**Matching a target volume per atom of FeNi3 (Cu3Au type) through adjustment of the biaxial strain in the (110) plane**

This section seeks the biaxial strain in the (110) plane for which FeNi3 (Cu3Au type) attains a volume per atom of 11.312 Å³, allowing a deviation of 0.020 Å³. The volume per atom is calculated with SevenNet-l3i5 using SevenNet. Runs were possible at 0, +0.8, +1.6 and +2.4 % only, and the discussion below is confined to these settings.

A first run is made at 0 %, yielding 11.071 Å³. At +1.6 %, the calculation gives 11.298 Å³. This setting was selected because the preceding value was too low and because stretching a crystal usually gives it more volume. The deviation from the target is within the tolerance. The search is accordingly complete after two runs.